The question is at which number of layers the minimum direct gap of GaSe (P-6m2) reaches 2.12 eV, within 0.05 eV. Calculations with PBE+D3(BJ) in Quantum ESPRESSO are used to answer it. Calculations are available only at 1, 2, 3 and 4 layers.

At 2 layers, the first calculation gives 1.55 eV.

The target lies above this value. A second run at 1 layer is needed to see which way the value moves. It returns 2.14 eV.

With this value the target is reached within the tolerance. The search is complete.